Longitudinal speed of sound across crystals that contain tungsten

I used PET-MAD-S 1.6 in UPET to find which of 11 crystals that contain tungsten reaches a longitudinal speed of sound of 6.014 km/s. The tolerance was 0.090 km/s, and each run covered one candidate.

Earlier calculations give the volume per atom of each candidate. Here they are:

| candidate | structure | volume per atom (Å³) |
|---|---|---|
| Ti2WSi6 | C2/m | 13.72 |
| TaVW2 | Pmmm | 15.84 |
| HfWN2 | Ama2 | 10.86 |
| TaWMo2 | P2/m | 16.28 |
| WMoS2O2 | Cmmm | 14.42 |
| ZrWMoN3 | Cmc2_1 | 10.82 |
| TiWSiC | R3m | 12.88 |
| CrWO6 | P4/mmm | 12.73 |
| PtWMo2 | Amm2 | 15.56 |
| WMoSiC | Pmm2 | 12.92 |
| HfW2MoN4 | P-3m1 | 10.43 |

I went by a trend seen in earlier results for crystals that contain tungsten. Those with a larger volume per atom mostly have a lower longitudinal speed of sound.

1. The first candidate is Ti2WSi6. Its longitudinal speed of sound comes out as 6.917 km/s.
2. Too high, so I picked PtWMo2, whose volume per atom is larger at 15.56 Å³. Its result is 4.909 km/s.
3. The last two results, on a straight line, reach the target at a volume per atom near 14.55 Å³. Among the candidates left, WMoS2O2 is nearest with 14.42 Å³. It comes out at 6.828 km/s.

I stopped the search after three runs without a match. We were aiming for 6.014 km/s. The results and the search rule put the wanted volume per atom between 14.42 Å³ and 15.56 Å³. No candidate left untried has a volume per atom in that window. The closest was WMoS2O2, with 6.828 km/s.